Goal: find the strain along [010] under uniaxial stress at which HfSi2N4 (Pm) has a density of 5.86 g/cm³, within 0.01 g/cm³. We use LDA calculations in VASP 6.6.1. The data set covers -3, -2, -1 and 0 % and no other settings.

We start at 0 %. This gives 5.83 g/cm³. The current value is too low. The next setting is -2 %, because stretching a crystal usually lowers its density. The result is 5.89 g/cm³.

Drawing a straight line through the last two results puts the target near -1.0 %. The closest setting we can use is -1 %. The result is 5.86 g/cm³. This is close enough to 5.86 g/cm³. The search is complete.